## Search over biaxial strain in the (001) plane for a target density of Ga2S3 (Cc)

Runs with SevenNet-0 in SevenNet were carried out on Ga2S3 (Cc) to find the biaxial strain in the (001) plane that gives a density of 3.435 g/cm³, within 0.010 g/cm³. Only the settings -1.2, 0, +1.2 and +2.4 % are available for the runs.

A first run was made at 0 %, giving 3.469 g/cm³. With the value so far being too high, the search is moved towards +1.2 %, because stretching a crystal usually lowers its density. This run gives 3.403 g/cm³. The search is concluded without a suitable setting being found. The target, 3.435 g/cm³, falls between the results for 0 % and +1.2 %, but both lie outside the tolerance. The best result is 3.403 g/cm³, obtained with +1.2 %, and the target would be reached at about +0.6 % by linear interpolation.